We want to find, among 8 films that contain selenium, a crystal with an electron affinity of 3.2 eV, allowing 0.1 eV either way. The electron affinity is calculated for one candidate after another with TASK in VASP 6.6.1. The geometry of each crystal comes from an earlier relaxation with HSE06, a separate method. The following table collects the band gap of each candidate from earlier calculations.

| candidate | crystal structure | film | band gap (eV) |
|---|---|---|---|
| ZnAlAsSe(11-20) | R3m | 8.0 Å | 2.92 |
| CuBSe2(110) | I-42d | 3.7 Å | 2.44 |
| MgSn2Pb2Se5(100) | Imm2 | 8.3 Å | 1.86 |
| SrAlGaSe4(100) | P4/nbm | 3.8 Å | 3.67 |
| MgSnPbSe3(11-20) | P3m1 | 4.1 Å | 3.12 |
| Cd4HgTe4Se(100) | Imm2 | 9.1 Å | 2.14 |
| Mg2CdSe3(010) | Cc | 6.3 Å | 3.79 |
| AlCdAsSe(11-20) | R3m | 4.1 Å | 3.47 |

A useful pattern from earlier results: among films that contain selenium, a larger band gap mostly comes with a smaller electron affinity. We will use this as a guide.

1. We start with SrAlGaSe4(100). The calculation gives 2.5 eV.
2. We are below the target, so we go to CuBSe2(110), whose band gap of 2.44 eV is smaller. This gives 3.2 eV.

This lies within the tolerance, so the search ends with this crystal.